The aim is to find the pressure that brings the band gap of SnC (zinc blende) to 1.635 eV, to within 0.030 eV. Calculations use HSE06 in VASP 6.6.1. Before these calculations, the crystal structures were relaxed with PBE. We can run at 0, 4, 8 and 12 GPa only.

First, at 0 GPa: 1.447 eV.

Because the first run already sat at one end of the range and came out too low, the search can only move to one side. With 4 GPa, the result is 1.652 eV.

That is close enough to the target of 1.635 eV, and the search stops here.

By interpolation, the setting for exactly 1.635 eV is about 3.67 GPa.